### Search of crystals of space group I-42d for a crystal of given formation energy

Which of 13 crystals of space group I-42d has a formation energy of -1.04 eV/atom, within 0.04 eV/atom? I calculate the formation energy one candidate at a time with PET-OMat-S+D3(BJ) in UPET. Known volumes per atom from earlier calculations, one per candidate:

```
candidate   volume per atom (Å³)
CdPbAs2                    29.90
Hf2InPt2Sb                 20.98
GaAlAs2                    22.86
MgSiP2                     20.40
LiPN2                       9.15
GaAuTe2                    29.87
InAgS2                     24.24
LiInS2                     22.14
CdSnAs2                    28.37
Cd2TeSe                    31.58
MgGeSb2                    31.13
CdSiAs2                    23.84
InAgSe2                    27.78
```

Among crystals of space group I-42d, a larger volume per atom has mostly gone with a higher formation energy in earlier results. This guides which candidate I try next.

The first candidate is Cd2TeSe, and its formation energy comes out as -0.45 eV/atom. Too high. I pick LiInS2, with a smaller volume per atom of 22.14 Å³, and get -1.05 eV/atom. This crystal meets the target, which ends the search after two runs.